We ask at which biaxial strain in the (100) plane the minimum direct gap of ZrPtS4 (P2/m) reaches 0.769 eV, within 0.002 eV, and answer with PBE+D3(BJ) calculations in GPAW. Runs are available at -3, -2, -1 and 0 % and at no other setting, so the answer must be one of these.

We begin at −3 %, which gives 0.698 eV. Our first choice is the setting at one end of the range, and the result is too low. Only one side is left to search. We continue with −2 %, which gives 0.764 eV. The direction is right and the step too short, so we continue to −1 % and obtain 0.770 eV. This is within the tolerance, so the search stops here.

Here are all the runs from this section, in the order we carried them out.

| strain (%) | minimum direct gap (eV) |
|---|---|
| −3 | 0.698 |
| −2 | 0.764 |
| −1 | 0.770 |